Which of 9 crystals that contain antimony has a minimum direct gap of 0.4 eV, within 0.1 eV? To answer this, we run HSE06 calculations in VASP, one candidate at a time. We first relax all structures with PBE+D3(BJ) and then carry out the calculations on them. The following table gives the mean atomic mass for each candidate, which is known before the search.

```json
[
  {"candidate": "Sb2Te2S", "structure": "R3m", "mean atomic mass (u)": 106},
  {"candidate": "BiSbS2I2", "structure": "Pmn2_1", "mean atomic mass (u)": 108},
  {"candidate": "InBi2SbSe6", "structure": "R3m", "mean atomic mass (u)": 113},
  {"candidate": "BiSb3Te4Se2", "structure": "R3m", "mean atomic mass (u)": 124},
  {"candidate": "Sc2BiSbTe2Se4", "structure": "Cm", "mean atomic mass (u)": 99},
  {"candidate": "ScSbTe2Se", "structure": "Cm", "mean atomic mass (u)": 100},
  {"candidate": "LiNbSb2O6", "structure": "P4mm", "mean atomic mass (u)": 44},
  {"candidate": "Cu2BiSbTe4", "structure": "P2_1/m", "mean atomic mass (u)": 121},
  {"candidate": "Bi2Sb2Te3S3", "structure": "R3m", "mean atomic mass (u)": 114}
]
```

Earlier results show a trend for crystals that contain antimony. When their mean atomic mass is higher, their minimum direct gap is mostly smaller, so I let this guide the choice. The first candidate is Sc2BiSbTe2Se4, and its minimum direct gap is 0.9 eV. Since the last value is too high, the next candidate is Bi2Sb2Te3S3, with a higher mean atomic mass of 114 u. We obtain 0.6 eV. We fit a straight line to the last two results and obtain a mean atomic mass of about 124 u for the target. The closest remaining candidate, BiSb3Te4Se2 with 124 u, gives 0.3 eV. This matches 0.4 eV within the tolerance, so the search ends here after three runs.